Screening crystals of three elements for a target density

Using VASP 6.6.1 with PBE, I determine which of 10 crystals of three elements has a density of 4.6 g/cm³, to within 0.2 g/cm³, by calculating one candidate after another.

For every candidate I already have the mean atomic mass:

```
candidate         mean atomic mass (u)
PrScO (Fmm2)                     67.29
NaHfO (P6_3/mmc)                 72.49
MgCd3O2 (P-3m1)                  65.59
FePb2O4 (P6/mmm)                 76.32
NbGa2N2 (P4/mmm)                 52.07
HfPdSe2 (P4/mmm)                110.71
CaAuRu2 (Cmcm)                  109.80
WHCl6 (I-42m)                    49.69
Cd3HgO4 (Pm-3m)                  75.23
YCuAs (P4/nmm)                   75.79
```

I guide the choice by a trend seen in earlier results for crystals of three elements: those with a higher mean atomic mass mostly have a higher density.

1. I start with FePb2O4. Its density comes out as 5.8 g/cm³.
2. With the result above the target, I go to a lower mean atomic mass and calculate MgCd3O2 (65.59 u). It gives 7.2 g/cm³.
3. With MgCd3O2, the value moved away from the target. This shows that the mean atomic mass is not the only thing that counts. I continue. Since the result exceeds the target, I choose WHCl6, with a lower mean atomic mass of 49.69 u. It yields 3.2 g/cm³.
4. The linear estimate points to a mean atomic mass of about 55.25 u. I take NbGa2N2, whose mean atomic mass of 52.07 u is nearest among the remaining ones, and get 4.5 g/cm³.

This crystal is the one I was looking for, so the search ends here.